For ZnTe (zinc blende), we ask which pressure gives a lattice parameter a of 5.957 Å, with a tolerance of 0.003 Å, and answer it with LDA runs in GPAW. Runs can be performed at 0, 0.5, 1, 1.5 and 2 GPa, but not at any intermediate setting.

The first calculation, at 0 GPa, yields 5.973 Å. The value we have is too high, and pressure usually shortens the lattice parameters. This places the next run at 1 GPa, which returns 5.940 Å. The last two runs suggest, on a straight line, a setting of about 0.48 GPa. We use 0.5 GPa and get 5.956 Å. This matches the target of 5.957 Å within the tolerance, so the search ends.